**A screen of films with (10-10) faces by electron affinity**

The runs below search 12 films with (10-10) faces for one whose electron affinity is 3.73 eV, allowing 0.07 eV either way. Each run covers one candidate and uses PBE in the unnamed code. The following table collects the band gap of the candidates, as found in earlier calculations.

```
candidate             crystal structure                     film  band gap (eV)
AlAs(10-10)                    wurtzite                   10.4 Å            1.6
AlN(10-10)                     wurtzite                   10.8 Å            2.6
CdTe(10-10)                    wurtzite                   16.2 Å            1.1
Zn3Cd3TeSe3S2(10-10)               P31m                    6.3 Å            2.0
Zn4CdO5(10-10)                        –  14 Å, Cd at the surface            0.4
AlGa5N6(10-10)                     P31m                   14.4 Å            1.9
CdS(10-10)                     wurtzite                   18.1 Å            1.3
Ga6Sb3AsP2(10-10)                  P31m                   12.5 Å            0.6
SiGe(10-10)                        R-3m          3.4 Å, H-capped            2.3
Al3In3Sb2AsP3(10-10)               P31m                   18.9 Å            0.4
ZnO(10-10)                     wurtzite                    8.5 Å            1.0
Mg2Zn3SnSe3S3(10-10)               P31m                   12.1 Å            1.5
```

Within films with (10-10) faces, previous results show an opposite trend between the two properties: as the band gap increases, the electron affinity mostly decreases. The next candidate is chosen with this in mind.

1. First, Al3In3Sb2AsP3(10-10) is calculated. Its electron affinity is 4.01 eV.
2. Too high, so the next choice is Ga6Sb3AsP2(10-10), whose band gap is larger (0.6 eV). The result is 4.06 eV.
3. Against the rule of thumb, the result moved away from the target with Ga6Sb3AsP2(10-10). The band gap does not account for everything, so the search goes on. To bring the result down, the search picks a crystal with a larger band gap: ZnO(10-10) (1.0 eV). It gives 4.75 eV.
4. With ZnO(10-10), the result went the wrong way. This shows that the band gap is not the only factor, and the search continues from here. To bring the result down, the search picks a crystal with a larger band gap: SiGe(10-10) (2.3 eV). It gives 2.96 eV.
5. A linear estimate from the last two results places the target near a band gap of 1.7 eV. The closest remaining candidate is AlAs(10-10), at 1.6 eV. It gives 3.77 eV.

The search stops here, since this crystal is the one that was looked for.